Goal: a density of 3.6 g/cm³, within 0.1 g/cm³, among 10 crystals that contain antimony. One candidate per run, calculated with LDA in CP2K 2026.2.

The mean atomic mass is available for all candidates beforehand:

| candidate | structure | mean atomic mass (u) |
|---|---|---|
| AlGaSbAs | Pmm2 | 73.35 |
| AlSb | P4/nmm | 74.37 |
| GaIn2SbP2 | P3m1 | 80.51 |
| In4SbAs3 | P3m1 | 100.73 |
| Al2SbP | P-4m2 | 51.67 |
| GaIn2SbP2 | Imm2 | 80.51 |
| Ga3BSb3N | Cm | 74.91 |
| SnBiSbS4 | I-4m2 | 82.53 |
| RbAg2SbTe4 | I-42m | 116.67 |
| GeBi2Sb2Te7 | P3m1 | 135.61 |

Earlier results for crystals that contain antimony indicate that those with a higher mean atomic mass mostly have a higher density, and the search uses this.

First, In4SbAs3 is calculated. Its density is 5.7 g/cm³.

Too high. A candidate with a lower mean atomic mass is next, Al2SbP (51.67 u), which gives 3.6 g/cm³.

The target is met by Al2SbP with 3.6 g/cm³, after two runs.